### Adjusting the Young's modulus of ScN (rock salt) by varying the share of N replaced by C

At which share of N replaced by C does the Young's modulus of ScN (rock salt) reach 243 GPa, within 9 GPa? This is answered by calculations with r2SCAN+D3(BJ) in the unnamed plane-wave code. The possible settings for a run are limited to 0, 25, 50 and 75 %, so the answer has to be found among these values.

A first calculation at 25 % returns 354 GPa. The value is too high so far. To learn how it responds, the next run is at 75 %, giving 240 GPa. The result lies close enough to the target of 243 GPa, and the search stops after two runs. Interpolation between the calculated points suggests that 243 GPa is met exactly at about 73.7 %.